The biaxial strain in the (001) plane is to be found at which Si3Sn (P-4m2) has a maximum zone-centre phonon frequency without LO shift of 471.52 cm⁻¹, within 1.00 cm⁻¹. Calculations are done with r2SCAN in the unnamed plane-wave code. The available settings are limited to -1.6, -0.8, 0, +0.8 and +1.6 %.

At 0 %, the first result is 458.03 cm⁻¹. This is too low. With one run, the direction is not yet known, so a second run is made at +0.8 %, giving 450.84 cm⁻¹. The last two runs, joined by a straight line, point to about -1.50 %. At -1.6 %, the nearest available, 471.84 cm⁻¹ is obtained. With this, the target of 471.52 cm⁻¹ is matched within the tolerance. The search ends here.